For AgGaS2 (I-42d), which biaxial strain in the (100) plane brings the median optical transition energy to 5.05 eV, give or take 0.01 eV? We find out by running PBEsol in VASP. Calculations can be done at 0, +1.2, +2.4 and +3.6 % and at no other settings.

The first run, at 0 %, gives 5.16 eV.

We started at the edge of the range and landed too high. From here the search can only go one way, so we try +2.4 %. This gives 5.05 eV. This lands close enough to 5.05 eV, and we stop.